Calculations with GPAW at the PBEsol level were used to find the thickness of a film with (100) faces for which the minimum direct gap of YSc2InN4 (I4/mmm) lies within 0.01 eV of 1.02 eV. I could run the calculations only at the following settings: 4.6, 7, 9.3 and 11.6 Å.

The first run, at 9.3 Å, gave 0.93 eV. Too low a value and no indication of direction led to a second run, at 11.6 Å, which yielded 0.91 eV.

The last step went the wrong way, so I moved to 7 Å, on the other side, which gave 1.03 eV. Since this value lies within the tolerance, no further runs were needed, and the search took three runs in total.

The table below collects each of these runs in chronological order.

\begin{tabular}{lr}
\hline
thickness (Å) & minimum direct gap (eV) \\
\hline
9.3 & 0.93 \\
11.6 & 0.91 \\
7 & 1.03 \\
\hline
\end{tabular}